For MgO (rock salt), we search for the share of Mg replaced by Zn that brings the band gap to 4.6 eV, within 0.2 eV. Each run uses PBE in Quantum ESPRESSO. The available runs use 0, 25, 50 and 75 %, and nothing lies in between.

Starting at 50 %, we find 1.5 eV. This is too low, and a single run does not show which way to go. A second run at 75 % gives 1.1 eV.

The last step goes the wrong way, so the next run lies on the other side, at 0 %. It gives 4.5 eV. This meets the target of 4.6 eV within the tolerance, after three runs in total.